This search asks at which number of layers the electron affinity of InS (R-3m) reaches 4.23 eV, within 0.01 eV. HSE06+D3 calculations in VASP 6.6.1 answer it. A run is possible at 1, 2, 3 and 4 layers, and at no setting in between or beyond.

Starting at 4 layers, the calculation gives 4.45 eV. A value that is too high at the outermost setting leaves only one direction open. The search therefore tries 2 layers next and obtains 4.39 eV.

The value moves toward the target without reaching it. We continue to 1 layer and obtain 4.23 eV. This lies within the tolerance, so the search stops.